Which of 16 crystals of space group P6_3mc has a mean nearest-neighbour distance of 2.6811 Å, within 0.0300 Å? We calculate the mean nearest-neighbour distance one candidate at a time with PBE+D3(BJ) in CP2K. The candidates and their known mean atomic masses:

| candidate | mean atomic mass (u) |
|---|---|
| LiCuSb | 64.1 |
| ZnS | 48.7 |
| AlGa2Sb3 | 88.6 |
| MgZn2O3 | 33.8 |
| SiC | 20.0 |
| BiTeCl | 124.0 |
| SnS2 | 60.9 |
| AlGa2Bi3 | 132.2 |
| ZnTe | 96.5 |
| GaS | 50.9 |
| AlGa2P3 | 43.2 |
| SnC | 65.4 |
| GaInSe2 | 85.6 |
| GaInTe2 | 109.9 |
| AlGa2N3 | 34.7 |
| Ga2InAs3 | 79.8 |

Among crystals of space group P6_3mc, a higher mean atomic mass mostly goes with a larger mean nearest-neighbour distance, according to earlier results. This guides our choice of candidates.

1. The first candidate is SiC, and its mean nearest-neighbour distance comes out as 1.8783 Å.
2. That is too low, so we take a crystal with a higher mean atomic mass: ZnTe, with 96.5 u. It gives 2.6439 Å.
3. Fitting a straight line to the last two results places the target at a mean atomic mass of about 100.2 u. GaInTe2, at 109.9 u, is the closest of those left, and its result is 2.7026 Å.

This meets the target 2.6811 Å, so this crystal is the one we look for. The search ends after three runs.